We look among 12 crystals of space group Amm2 that contain sulfur for a band gap of 3.483 eV within 0.100 eV, calculating one candidate after another with HSE06 in VASP. Structures: relaxed with PBE before these calculations. Already available for all candidates is the mean atomic mass:

```
candidate,mean atomic mass (u)
CdHg3SeS3,111
KNaAu2S2,87
Cd4SeS3,78
Zn3CdSeS3,60
Li3PSeS3,28
Ga4Tl4TeSe6S,108
Cd3CoS4,66
Zr3TiS8,48
Mg3CdSeS3,45
Al2In6Te7S,104
KLiAu2S2,84
CaTi2PbSO5,46
```

Earlier results for crystals of space group Amm2 that contain sulfur show that those with a higher mean atomic mass mostly have a smaller band gap. This guides the choice.

1. The first run, for Al2In6Te7S, gives 0.420 eV.
2. Too low, hence Li3PSeS3, with mean atomic mass 28 u, which is lower. It gives 3.469 eV.

The result meets 3.483 eV within the tolerance, and this crystal is the one looked for.